A minimum direct gap of 3.5 eV, to within 0.1 eV, is sought among 11 crystals that contain cadmium. Each candidate in turn is calculated with PBE0 in the unnamed code. All crystal structures were relaxed beforehand with r2SCAN. The mean atomic mass of each candidate is already known and is listed below.

| candidate | mean atomic mass (u) |
|---|---|
| CdHgSeS (Pmm2) | 106.01 |
| CaCdSi2O6 (C2/c) | 30.47 |
| ZnCdSeS (Pmm2) | 72.21 |
| Mg4ZnCdO6 (Pm) | 30.92 |
| MgCdHg3S5 (Imm2) | 89.88 |
| Cd2SnO4 (Imma) | 58.22 |
| CdSnO3 (R-3) | 55.82 |
| CdPbS2 (I4/mcm) | 95.93 |
| Cd6Te3Se2S (P3m1) | 103.94 |
| Zn2CdSe2S (P3m1) | 72.20 |
| Cd5Se2S3 (R3m) | 81.62 |

Among crystals that contain cadmium, a higher mean atomic mass has mostly gone with a smaller minimum direct gap in earlier results, and the choice of candidates is guided by this.

The first calculation, for CdPbS2, yields 0.9 eV.

That falls short, so the next candidate is CdSnO3, with a lower mean atomic mass of 55.82 u. The calculation gives 3.6 eV.

The crystal sought has therefore been found, after two runs.